# Finding the volume per atom that gives Os (fcc) a target pressure

The question here is at which volume per atom the pressure of Os (fcc) reaches −22.0 GPa, within 3.0 GPa, and we answer it with BLYP calculations in the unnamed plane-wave code. Runs are only possible at the following settings: 14.2, 14.385, 14.985, 15.584, 16.184 and 16.783 Å³.

Starting from 15.584 Å³, the result is −12.2 GPa. Our current value is too high. Physics points the way here: a smaller volume means a higher pressure. Following that, we moved to 16.783 Å³ and obtained −29.0 GPa.

From a straight line through the previous two points, the target should lie at roughly 16.28 Å³. Running at the nearest setting, 16.184 Å³, gives −21.6 GPa. With that, the result sits within the tolerance of the target, and the search closes after three runs.

Taken together, the calculations above make up the following sequence of runs.

```
volume per atom (Å³)  pressure (GPa)
15.584                         −12.2
16.783                         −29.0
16.184                         −21.6
```